At which biaxial strain in the (111) plane does the minimum direct gap of LiZnN (half-Heusler) reach 1.148 eV, within 0.020 eV? Calculations with GLLB-SC in GPAW 26.7.0 answer this. The structures used here are not relaxed with the present method but had been relaxed earlier with PBEsol. For this question the available settings are -1.5, 0, +1.5 and +3 %, and the answer must be drawn from among them.

The search starts at 0 %, where the calculation gives 1.482 eV. Since the value is too high and a single run gives no direction, a further run follows at +3 %. It gives 1.155 eV. With this result inside the tolerance, the search is complete. It took two runs.